The minimum direct gap of 13 films that contain zinc is calculated one by one with LDA (GPAW) until one reaches 2.232 eV within 0.080 eV.

Earlier calculations give the following mean nearest-neighbour distance for the candidates.

```
candidate        crystal structure                    film  mean nearest-neighbour distance (Å)
Zn2CdSe3(11-20)               P3m1                   4.0 Å                                 2.37
MgZnF4(100)                   Cmmm                   6.5 Å                                 1.92
Zn2SeS(11-20)                 P3m1                   7.7 Å                                 2.28
ZnCd2SeS2(010)                  Cm                   8.0 Å                                 2.34
MgZnSe2(11-20)                 R3m                   8.1 Å                                 2.40
ZnCdPF(11-20)                P-6m2                   8.1 Å                                 2.27
ZnSe(110)              zinc blende                   7.9 Å                                 2.36
BaZn2As2(010)                 Pnma                   8.4 Å                                 2.57
Zn3SeS2(100)                  Imm2                   3.8 Å                                 2.23
ZnS(10-10)                wurtzite                  13.0 Å                                 2.25
MgZnO2(001)                      –  8 Å, Zn at the surface                                 2.08
ZnGeAs2(110)                 I-42d                   7.9 Å                                 2.38
Zn2Ge2As3P(110)                  –   8 Å, P at the surface                                 2.34
```

Earlier results for films that contain zinc show that a larger mean nearest-neighbour distance mostly goes with a smaller minimum direct gap. This guides the choice of candidates here.

1. ZnGeAs2(110) first. Result 0.844 eV.
2. This is too low, so the next candidate has a smaller mean nearest-neighbour distance: Zn3SeS2(100), with 2.23 Å. It gives 2.635 eV.
3. Estimate by straight line: mean nearest-neighbour distance ≈ 2.26 Å. Next ZnS(10-10) (2.25 Å): 2.239 eV.

This is the crystal sought. Search closed.